# Selection of crystals of three elements by elastic constant C44

This memo describes a search among 12 crystals of three elements for one with an elastic constant C44 of 88.4 GPa, within 4.0 GPa. Candidates are calculated one by one with PET-OMat-S in UPET 0.3.1. The table below lists the mean nearest-neighbour distance of each candidate, as known from earlier calculations.

| candidate | structure | mean nearest-neighbour distance (Å) |
|---|---|---|
| MgCd7Se8 | P3m1 | 2.6695 |
| ErNi4Re | F-43m | 2.5555 |
| YZrPt4 | F-43m | 2.8406 |
| SiGe2Pb | P-4m2 | 2.5450 |
| SrAl2Ag | P4/mmm | 2.9528 |
| HfSi5N8 | I-4 | 1.7661 |
| EuPbTe2 | R-3m | 3.2934 |
| Ni2PdPt | R3m | 2.5305 |
| Al2GaAs3 | I-4m2 | 2.4830 |
| Hf3Si3N8 | R3 | 1.8075 |
| FePdRh2 | P4mm | 2.6624 |
| MgCuTe2 | P3m1 | 2.6475 |

For crystals of three elements, earlier results indicate that the elastic constant C44 is mostly lower where the mean nearest-neighbour distance is larger. This trend is used to select the next candidate. The first candidate is YZrPt4, whose elastic constant C44 comes out as 48.8 GPa. The result lies below the target, so Ni2PdPt is taken next because of its smaller mean nearest-neighbour distance of 2.5305 Å. It gives 68.6 GPa. Since the result falls short of the target, the next candidate should have a smaller mean nearest-neighbour distance. This is Al2GaAs3 (2.4830 Å), which gives 50.6 GPa. The value for Al2GaAs3 departs from the target in the direction opposite to that expected. Factors other than the mean nearest-neighbour distance are therefore involved. The search is continued. With the result too low, a candidate with a smaller mean nearest-neighbour distance is selected, namely Hf3Si3N8 at 1.8075 Å. It yields 85.7 GPa. The search is therefore complete, with this crystal as the result after four runs.